For TaNbO5 (Pm), we search for the biaxial strain in the (001) plane that brings the band gap to 3.440 eV within 0.040 eV. Each run is an HSE06 calculation in VASP 6.6.1. We took the structures as relaxed with PBEsol and did not relax them again. Only the settings -1.2, 0, +1.2 and +2.4 % can be computed, and the search is restricted to these values.

At 0 %, the first calculation gives 3.110 eV. Since the result is too low and the direction is not yet known, a second run follows at −1.2 %, giving 3.466 eV.

With this result inside the tolerance, the search is complete. It took two runs in total. For reference, interpolating between runs gives about −1.11 % as the setting for exactly 3.440 eV.